**Which thickness of a film with (10-10) faces brings Al2Ru (CdI2 type) to the target work function?**

This part looks for the thickness of a film with (10-10) faces that gives Al2Ru (CdI2 type) a work function of 4.349 eV, within 0.005 eV. All runs use r2SCAN in VASP. For the structures, we relied on a prior relaxation with PBEsol. The workflow supports runs at 4.9, 9.9, 14.8 and 19.8 Å and at no other settings.

We start at 4.9 Å, which gives 4.468 eV. A first run at the outermost setting gave a value that was too high. The only way to go from there is toward the other end, so we tried 9.9 Å next and got 4.347 eV. That falls within the tolerance, which finishes the search after two runs.